The task is to find, among 16 crystals that contain tantalum, one whose volume per atom is 12.54 Å³ within 0.30 Å³. Calculations use LAK in VASP 6.6.1, one crystal at a time. Known mean atomic masses of the candidates:

```
candidate	structure	mean atomic mass (u)
TaNbSb2	Imm2	129
TaW	Cmmm	182
TiTa2Mo3	P4/mmm	116
TiTaCu2Ag	I4mm	93
TiTaCo5Ru	Pmm2	78
BaTaO3	cubic perovskite	73
Ta2NbMo3	P4/mmm	124
TaInO4	P2/c	60
HfTaSiC	R3m	100
Ta3WN2	Imm2	126
ScTaO4	Cmmm	48
TiTaSi4	Amm2	57
Ta2VSi6	Fmmm	65
Ta2Si3Ge	Amm2	86
TaVCN	R3m	64
TaWCN	R3m	98
```

Guide for crystals that contain tantalum, from earlier results: a higher mean atomic mass mostly comes with a larger volume per atom. The search starts with TiTa2Mo3, which gives 17.11 Å³. Too high, so next is TaInO4, with its lower mean atomic mass (60 u). It comes out at 12.41 Å³. With this result the search is complete: this crystal meets 12.54 Å³.